Finding the biaxial strain in the (0001) plane that gives Ru (hcp) the density I want

The question is at which biaxial strain in the (0001) plane the density of Ru (hcp) reaches 12.09 g/cm³, within 0.03 g/cm³, and r2SCAN calculations in the unnamed code are used to find it. The choice is restricted to 0, +1, +2 and +3 %, since those are the only settings at which runs can be made.

A first calculation at 0 % comes out at 12.44 g/cm³. At this point the result is too high. We know that stretching a crystal usually lowers its density, so the search moves to +2 %, and that run gives 12.10 g/cm³. That meets the target within the tolerance, so we can stop here.